The task is to find the number of layers at which Ga2TeSe (P6_3mc) has a minimum direct gap of 0.35 eV, to within 0.04 eV. The calculations use LDA in VASP. The geometries used here come from earlier relaxations with r2SCAN+D3(BJ). The calculations can be set up for the following settings and no others: 1, 2, 3 and 4 layers.

The first run, at 3 layers, gives 0.55 eV.

The result exceeds the target. A second run at 1 layer is needed to see the trend, and it yields 1.15 eV.

Since the last change led away from the target, we try 4 layers instead and obtain 0.34 eV.

This falls within the tolerance. The search is complete after three runs.